Which of 8 crystals of space group P3m1 has an effective hole mass of 0.515 mₑ within 0.020 mₑ? Candidates are calculated one after the other with LDA in GPAW with local orbitals. Geometry relaxation had been carried out with r2SCAN+D3(BJ) and was not repeated here. Values of minimum direct gap for each candidate, from earlier calculations, are listed below.

```
candidate   minimum direct gap (eV)
Zr2Sn2SeS7                     1.16
Ga3In5S8                       0.68
ScAlSe3                        1.04
Hf2Sn2SeS7                     1.21
Ga3InSe4                       0.46
Ga4TeSe3                       0.41
Ga3InS4                        1.10
PtSnS4                         1.42
```

Earlier results for crystals of space group P3m1 show that those with a larger minimum direct gap mostly have a larger effective hole mass. This guides the choice of candidates. The search starts with Ga3In5S8, which gives 0.267 mₑ. Below target. Next is ScAlSe3, with a larger minimum direct gap (1.04 eV). Result: 0.431 mₑ. From a straight line through the two most recent results, the target lies at a minimum direct gap of about 1.22 eV. The next run is therefore Hf2Sn2SeS7 (minimum direct gap 1.21 eV), giving 0.529 mₑ. With this result the target of 0.515 mₑ is met. This is the crystal sought.